The biaxial strain in the (010) plane is sought at which AlGaO3 (C2/m) has a minimum direct gap of 2.899 eV within 0.020 eV. Each run is a PBE calculation in VASP. The choice of setting is restricted to -1.2, 0, +1.2 and +2.4 %.

A first run at 0 % yields 3.042 eV. The result exceeds the target, and one run cannot show the way, so a run at +2.4 % follows. It yields 2.768 eV.

By a straight line through the last two results, the target lies at about +1.3 %. Run at the nearest setting, +1.2 %: 2.912 eV. The target 2.899 eV is met within the tolerance, which ends the search after three runs.